# A target net spin moment per atom among films with (11-20) faces

Which of 9 films with (11-20) faces has a net spin moment per atom of 0.27 μB, within 0.05 μB? To find out, we calculate the net spin moment per atom with r2SCAN in VASP for one candidate after another. All crystal structures were first relaxed with PBE, and the calculations were then done on those structures. The density of states near the Fermi level of each candidate is known from earlier calculations and is listed below.

\begin{tabular}{lrrr}
\hline
candidate & crystal structure & film & DOS within 0.2 eV of the Fermi level (states/eV per atom) \\
\hline
AlCoAg(11-20) & P3m1 & 4.2 Å & 0.60 \\
Ti5Se2S3(11-20) & – & 8 Å, Se at the surface & 0.34 \\
TiIn(11-20) & WC type & 9.3 Å & 0.65 \\
Co2Pd(11-20) & CdI2 type & 6.6 Å & 0.83 \\
Co2Ir(11-20) & CdI2 type & 6.6 Å & 0.97 \\
FePd(11-20) & R-3m & 5.4 Å & 0.67 \\
PrHg2(11-20) & P6/mmm & 5.1 Å & 1.59 \\
CdNiSe2(11-20) & R3m & 8.2 Å & 0.29 \\
FeCo(11-20) & WC type & 6.2 Å & 0.68 \\
\hline
\end{tabular}

Earlier results for films with (11-20) faces show that those with a higher density of states near the Fermi level mostly have a larger net spin moment per atom. This guides the choice of the next candidate.

1. The search begins with FePd(11-20), and the result is 1.72 μB.
2. Since the result exceeds the target, the next choice is CdNiSe2(11-20), whose density of states near the Fermi level of 0.29 states/eV per atom is lower. It yields 0.24 μB.

So this is the crystal that was looked for, and no further candidates need to be checked.